At which biaxial strain in the (001) plane does the density of states near the Fermi level of TiH2 (fluorite) come to 0.494 states/eV per atom, within 0.010 states/eV per atom? Calculations with PBEsol, carried out in ABINIT, are used to answer this. Calculations can be carried out only at the following settings: -4.5, -3, -1.5 and 0 %.

The initial calculation at -3 % yields 0.377 states/eV per atom. As the value falls short of the target and one point gives no direction, a second calculation is carried out at -1.5 %. It yields 0.490 states/eV per atom. The result agrees with the target of 0.494 states/eV per atom within the tolerance, so the search is complete after two runs.